Choosing a crystal with a set longitudinal speed of sound from a group of crystals that contain indium

The task was to find which of 10 crystals that contain indium had a longitudinal speed of sound of 6.787 km/s, within 0.100 km/s. The longitudinal speed of sound was calculated with rev-vdW-DF2 in CP2K for one candidate at a time. From earlier calculations, the volume per atom of every candidate was already known. These values are listed below.

```
candidate           volume per atom (Å³)
In2BP3 (I-4m2)                    20.788
ScInN2 (P3m1)                     15.224
InSb (zinc blende)                36.596
Ti3InC (Pm-3m)                    15.176
LiIn2Rh (Heusler)                 17.354
InN (wurtzite)                    16.168
InSe (rock salt)                  25.909
LiIn2Ir (Heusler)                 17.421
Sc3InC (Pm-3m)                    18.572
LaIn3 (Cu3Au type)                27.347
```

Among crystals that contain indium, a larger volume per atom had mostly come with a lower longitudinal speed of sound in earlier results, so this trend was followed when picking candidates. I started with LaIn3, which gave 3.510 km/s. Because the result was too low, the search turned to a smaller volume per atom. ScInN2, with a volume per atom of 15.224 Å³, gave 6.158 km/s. The value was too low. The next candidate therefore had a smaller volume per atom: Ti3InC, with 15.176 Å³, which gave 6.779 km/s. This crystal was therefore the one sought, found after three runs.